For TiAlNi2 (Heusler), we vary the biaxial strain in the (001) plane and calculate the density with LDA in VASP until it meets 6.67 g/cm³, within 0.01 g/cm³. Our setup supports runs at -1.6, -0.8, 0, +0.8 and +1.6 % only.

At 0 %, the first calculation yields 6.63 g/cm³.

The value so far is too low. Since stretching a crystal usually lowers its density, the search moves to -0.8 %, which gives 6.67 g/cm³. The result matches the target of 6.67 g/cm³ within the tolerance, and the search stops after two runs.